Question: at which biaxial strain in the (001) plane does the volume per atom of Al5Co (P2/m) reach 14.507 Å³, within 0.030 Å³? Calculations with PBE in VASP answer it. The set of possible settings is fixed. It consists of -1, 0, +1 and +2 %.

First run: 0 %, giving 14.678 Å³.

Because stretching a crystal usually gives it more volume and the current value is too high, the next setting to try is −1 %. This yields 14.514 Å³.

The tolerance is met. The search stops here.